The question is which of 13 crystals of space group P4/mmm that contain copper has an elastic constant C12 of 85.7 GPa, within 4.0 GPa. The elastic constant C12 is calculated with PET-OMAD-S in UPET, one candidate at a time.

For each candidate, the formation energy was calculated earlier. The table below collects these values.

| candidate | formation energy (eV/atom) |
|---|---|
| Cu2AgPt | -0.05 |
| AlCuAg2 | -0.07 |
| ZnCuH2 | 0.46 |
| Ti2CuRu | -0.37 |
| MgZn2Cu | -0.08 |
| Cu2AgAu | 0.00 |
| NbCu | 0.08 |
| CdCu2Ag | 0.06 |
| CuAu | -0.06 |
| CuMo | 0.22 |
| Cu6AsP | 0.02 |
| Al4CuRh | -0.37 |
| Cu2AgPd | -0.03 |

The choice of candidates relies on earlier results for crystals of space group P4/mmm that contain copper. There, the elastic constant C12 mostly rises with the formation energy. Those with a higher formation energy mostly have a higher elastic constant C12. The first candidate is CdCu2Ag. Its elastic constant C12 comes out as 91.1 GPa. Since the value is too high, Cu6AsP follows. Its formation energy of 0.02 eV/atom is lower. The calculation gives 107.0 GPa. With Cu6AsP, the value moved the wrong way. So the formation energy alone does not decide the outcome. Since the value is too high, MgZn2Cu follows. Its formation energy of -0.08 eV/atom is lower. The calculation gives 82.9 GPa. The tolerance is met. This crystal is the result of the search.